Our target is a longitudinal speed of sound of 6.0 km/s, with a tolerance of 0.1 km/s. The candidates are 11 crystals that contain sulfur. We compute their longitudinal speeds of sound one by one with PBEsol in VASP 6.6.1.

For each candidate, the volume per atom is known from earlier work. We list them here.

| candidate | structure | volume per atom (Å³) |
|---|---|---|
| Sc2SN | P4/mmm | 14.20 |
| Zn2Cd4Se3S3 | P3m1 | 24.53 |
| Hf2SiGeS2 | P-4m2 | 16.48 |
| SnS | Pnma | 23.41 |
| CaMoS4 | I4_1/a | 23.12 |
| NiAsS | P2_13 | 14.72 |
| KMnAgS2 | I-4m2 | 21.82 |
| BaCaS2 | P4/mmm | 27.67 |
| Ca4Te3S | Pm-3m | 29.25 |
| Cu2HgSiS4 | I-42m | 18.82 |
| Hg3Se2S | I-4m2 | 27.82 |

Earlier results for crystals that contain sulfur show a trend. Those with a larger volume per atom mostly have a lower longitudinal speed of sound. We use this to guide the choice. We start with BaCaS2. The calculation gives 5.1 km/s. This is too low. So we choose a crystal with a smaller volume per atom: Zn2Cd4Se3S3, with 24.53 Å³. It gives 4.1 km/s. For Zn2Cd4Se3S3, the value went the wrong way. So the volume per atom does not fully determine the outcome. The search goes on. We are below the target. We therefore move to a smaller volume per atom. The candidate Cu2HgSiS4 has 18.82 Å³ and gives 4.8 km/s. The result falls short of the target. The next candidate should have a smaller volume per atom. We take NiAsS, whose volume per atom is 14.72 Å³, and obtain 6.0 km/s. The result agrees with the target 6.0 km/s within the tolerance. The search ends with this crystal after four runs.